# A search over the biaxial strain in the (100) plane for a target strain normal to the plane of MgZnO2 (P-4m2)

Using VASP at the PBEsol level, I search for the biaxial strain in the (100) plane that brings the strain normal to the plane of MgZnO2 (P-4m2) to -0.7 %, with a tolerance of 0.1 %. I could only run calculations at -1.6, -0.8, +0.8 and +1.6 %, so the answer is restricted to these settings.

My first run, at +1.6 %, gives -1.3 %. At this point my result was too low. It is known that a crystal that is stretched in a plane usually gets thinner across it, so the next setting I chose was -0.8 %, and it yielded 0.7 %. From a linear estimate based on the last two runs, I expect the target near +0.88 %. I run the closest available setting, +0.8 %, and obtain -0.7 %. This matches the target of -0.7 % within the tolerance, so I stopped the search after three runs.